Goal: a density of 6.10 g/cm³ for AlInCu2O4 (C2/m), within 0.01 g/cm³, by adjusting the strain along [010] under uniaxial stress. All runs use LDA in SIESTA. In this workflow I am limited to the settings -1.6, -0.8, 0, +0.8 and +1.6 %.

My first run is at 0 % and gives 6.04 g/cm³. At this point the result was too low. It is known that stretching a crystal usually lowers its density, so the next run used -0.8 % and gave 6.07 g/cm³. Drawing a straight line through the last two points, I expect the target at about -1.60 %. The run at -1.6 %, the nearest setting, gives 6.10 g/cm³. With that, the target is met and no further runs are needed.

All runs described so far are summarized below, listed in the order they were made.

```
strain (%)  density (g/cm³)
0                      6.04
-0.8                   6.07
-1.6                   6.10
```